Finding a target maximum zone-centre phonon frequency without LO shift among crystals that contain fluorine

The task: find, among 16 crystals that contain fluorine, a crystal whose maximum zone-centre phonon frequency without LO shift is 336.5 cm⁻¹, within 30.0 cm⁻¹. Each candidate gets its own PBE+D3(BJ) calculation in VASP.

Previous calculations supply the mean nearest-neighbour distance for all candidates, which the table shows.

```
candidate                  mean nearest-neighbour distance (Å)
TaPF8 (Cmmm)                                              1.85
ReAsF (P-6m2)                                             2.49
MgB2F8 (P-3m1)                                            1.46
KNaF2 (R-3m)                                              2.45
SbOF (P2_1/c)                                             2.07
AsF5 (I4/m)                                               1.76
LiAsNF (R3m)                                              1.89
LuAgPF (R3m)                                              2.43
CsF (CsCl type)                                           3.17
LiBiNF (R3m)                                              2.15
BeBrF (Ima2)                                              1.78
RbCdF3 (cubic perovskite)                                 2.42
SbOF (Pna2_1)                                             2.01
MoAsF (R3m)                                               2.31
Br2Cl3F3 (Cm)                                             2.09
CuAuO4F2 (C2)                                             1.63
```

For crystals that contain fluorine, earlier results link a larger mean nearest-neighbour distance to a lower maximum zone-centre phonon frequency without LO shift in most cases. We let this steer the search. Our first choice, CsF, yields 78.4 cm⁻¹. Too low. A smaller mean nearest-neighbour distance should help, so we try ReAsF (2.49 Å) and get 349.4 cm⁻¹. The result lies within the tolerance of the target, which makes this the crystal we seek.